**Thickness of a film with (11-20) faces required for a given mean nearest-neighbour distance of MgZnO2 (R3m)**

At which thickness of a film with (11-20) faces does the mean nearest-neighbour distance of MgZnO2 (R3m) equal 1.918 Å, within 0.002 Å? PET-OMAD-S calculations in UPET 0.3.1 are used to answer this. Runs are available at 4.9, 6.5, 8.2 and 9.8 Å and at no intermediate or further settings.

At 4.9 Å, the first calculation gives 1.888 Å. The first run used a setting at one end of the available range, and the result was too low. Only settings on one side are therefore left, and 6.5 Å was run next. It gave 1.903 Å. The last step went in the right direction but not far enough, so the next run is at 9.8 Å. It gives 1.925 Å. The results at 6.5 Å and 9.8 Å enclose the target. A run at 8.2 Å, which lies between these settings, gives 1.918 Å. This is sufficiently close to the target of 1.918 Å, so the search ends after four runs.

The table below lists all runs described above in the order in which they were carried out.

| thickness (Å) | mean nearest-neighbour distance (Å) |
|---|---|
| 4.9 | 1.888 |
| 6.5 | 1.903 |
| 9.8 | 1.925 |
| 8.2 | 1.918 |